## Search among crystals that contain indium by band gap

Using SIESTA and vdW-DF, the band gap of 10 crystals that contain indium is calculated one candidate at a time until a value of 1.96 eV within 0.06 eV is found. The crystal structures had been relaxed beforehand with PBEsol. The mean atomic mass is already known for each candidate and is listed below.

```
candidate,mean atomic mass (u)
YAlIn2N4 (R3m),50.2
YSc3Ga3In2P9 (P31m),52.3
Y2ScAl2In3N8 (Pm),45.8
YSc3Ga3In2N9 (P31m),43.8
Ga2In2Sb2AsP (Cm),89.8
YSc3Ga3In2As9 (P31m),74.3
YSc3Ga3In2Sb9 (P31m),97.7
InGaZnO4 (R3m),44.8
GaInSbP (Cm),84.3
NaInSe2 (R-3m),73.9
```

Earlier results for crystals that contain indium show that those with a higher mean atomic mass mostly have a smaller band gap. For crystals that contain indium, this is used to guide the choice.

Calculation of the first candidate, Ga2In2Sb2AsP, yields 0.00 eV. A lower mean atomic mass is sought because the last value is too low. The candidate YSc3Ga3In2N9 (43.8 u) is taken and gives 1.94 eV. This result is close enough to 1.96 eV, and the crystal is taken as the one sought. In total, two runs were made.